I search 10 crystals that contain copper for a density of 4.809 g/cm³ ± 0.200 g/cm³, calculating one candidate after another with PBE in GPAW.

The table shows the mean atomic mass, which is known for all candidates.

| candidate | structure | mean atomic mass (u) |
|---|---|---|
| ZnCo4CuS8 | F-43m | 44.4 |
| TaCu2Ru | P4/mmm | 102.3 |
| Ba2CuTeO2 | P4/mmm | 83.0 |
| TiNbAl2Cu4 | P4/mmm | 56.1 |
| TiCuRu2 | P4/mmm | 78.4 |
| ZrCu | CsCl type | 77.4 |
| CuCl | rock salt | 49.5 |
| Cu2AgAuSn4 | P3m1 | 113.3 |
| ScCuTe2 | R-3m | 90.9 |
| Al2CuRh | P4/mmm | 55.1 |

I rely on a trend from earlier results for crystals that contain copper: those whose mean atomic mass is higher mostly have a density that is higher.

1. My first run is for ScCuTe2. The density is 6.192 g/cm³.
2. That is too high, so I turn to a crystal with a lower mean atomic mass: ZrCu, at 77.4 u. It gives 7.346 g/cm³.
3. The run for ZrCu goes against the tendency. Other factors besides the mean atomic mass matter. Since the result lies above the target, the next candidate has a lower mean atomic mass. It is Al2CuRh, at 55.1 u, and it gives 6.752 g/cm³.
4. The result is above the target. Next is ZnCo4CuS8, whose mean atomic mass is lower at 44.4 u. It gives 4.706 g/cm³.

ZnCo4CuS8 meets the target with 4.706 g/cm³, after four runs.